At what biaxial strain in the (001) plane does the in-plane stress of TiSiO4 (Cmmm) reach 7.48 GPa, within 1.00 GPa? Calculations with LDA in VASP are used to answer this. The available settings are limited to -3, -1.5, +1.5 and +3 %.

The search begins at -3 %, with a result of -16.75 GPa.

The value so far is too low. Since more stretching needs more tensile stress, the next setting is +1.5 %, which gives 6.87 GPa.

The result lies within the tolerance, so the search stops here.